Search over share of Si replaced by Sn for a target lattice parameter b in PtSi (Pnma)

To find the share of Si replaced by Sn at which the lattice parameter b of PtSi (Pnma) comes to 3.6406 Å within 0.0020 Å, we ran r2SCAN calculations in the unnamed code. Runs were only possible at 0, 6.25, 12.5 and 25 %.

The search began at 25 %. The result was 3.6507 Å.

After the first run at the end of the range gave too high a value, the only settings left were on one side of it. We ran 12.5 % next. The result was 3.6412 Å.

That result met the target of 3.6406 Å, and no further runs were made.